### Finding the pressure that gives ZnTe (wurtzite) a chosen volume per atom

We want to find the pressure at which ZnTe (wurtzite) has a volume per atom of 25.396 Å³, give or take 0.080 Å³. To get there we run LDA calculations in SIESTA. Keep in mind that runs are possible only at 0, 1.5, 3 and 4.5 GPa, and at no other setting.

A first run at 0 GPa gives 27.009 Å³. The value so far is too high. We know that pressure lowers the volume per atom, so the next setting should be on the side this points to. That is 3 GPa, and it gives 25.845 Å³. Putting a straight line through the last two results puts the target at roughly 4.2 GPa. The closest setting is 4.5 GPa, and there we get 25.363 Å³. That is within the tolerance, and the search stops after three runs.

For reference, the table collects all of those runs in sequence.

| pressure (GPa) | volume per atom (Å³) |
|---|---|
| 0 | 27.009 |
| 3 | 25.845 |
| 4.5 | 25.363 |